Here is how I found the biaxial strain in the (11-20) plane at which MoP (WC type) has a mean nearest-neighbour distance of 2.4521 Å, to within 0.0030 Å. All runs were done with r2SCAN+D3(BJ) in the unnamed code. I should add that I can only run the calculations at -2, -1, 0, +1 and +2 % and at nothing in between.

I started at 0 % and got 2.4418 Å.

The value so far was too low, and since stretching a crystal usually moves its atoms apart, the next setting had to lie on the side that corrects this. I chose +2 %, which gave 2.4613 Å.

The last two runs, joined by a straight line, point to about +1.1 %. I ran the nearest setting available, +1 %, which came out at 2.4513 Å.

Since this lies within the tolerance, the search was complete after three runs.

Here are all the runs I just described, in the order I made them:

```json
[
  {"strain (%)": 0, "mean nearest-neighbour distance (Å)": 2.4418},
  {"strain (%)": 2, "mean nearest-neighbour distance (Å)": 2.4613},
  {"strain (%)": 1, "mean nearest-neighbour distance (Å)": 2.4513}
]
```